### Searching crystals that contain indium for a wanted longitudinal speed of sound

Which of 8 crystals that contain indium has a longitudinal speed of sound of 3.52 km/s, within 0.10 km/s? We calculate the longitudinal speed of sound for one candidate at a time, with PBEsol in Quantum ESPRESSO.

Here is the volume per atom of each candidate, as found in earlier calculations.

| candidate | volume per atom (Å³) |
|---|---|
| GaInBP3 (P3m1) | 18.751 |
| InSb (wurtzite) | 34.620 |
| YInN2 (P3m1) | 16.467 |
| In2IBr (Amm2) | 32.617 |
| GaInO3 (P6_3/mmc) | 11.547 |
| MgAlInO4 (R3m) | 11.169 |
| Al3In2As4P (Imm2) | 24.304 |
| Y2InCu3O6 (C2/m) | 14.604 |

For crystals that contain indium, earlier results suggest that the longitudinal speed of sound is mostly lower when the volume per atom is larger. We let this guide the search. The first candidate is MgAlInO4, with a longitudinal speed of sound of 7.22 km/s. Too high. We pick a crystal with a larger volume per atom, InSb (34.620 Å³), and get 3.49 km/s. This is the crystal we were looking for.